For Al2GaSb3 (I-4m2), the question was which strain along [001] under uniaxial stress would bring the uniaxial stress to 0.3 GPa, within 0.1 GPa. Runs with MACE-MPA-0 in MACE were made to settle it. Calculations were limited to the settings -1, -0.5, +0.5 and +1 %.

We began at +1 % and obtained 0.5 GPa. The result so far was too high. Since more stretching needs more tensile stress, the next run used -0.5 %, which gave -0.2 GPa.

Treating the last two results as lying on a straight line gave an estimate of about +0.57 %, so the next run was made at +0.5 %, yielding 0.2 GPa. With the result inside the tolerance around the target of 0.3 GPa, the search finished after three runs.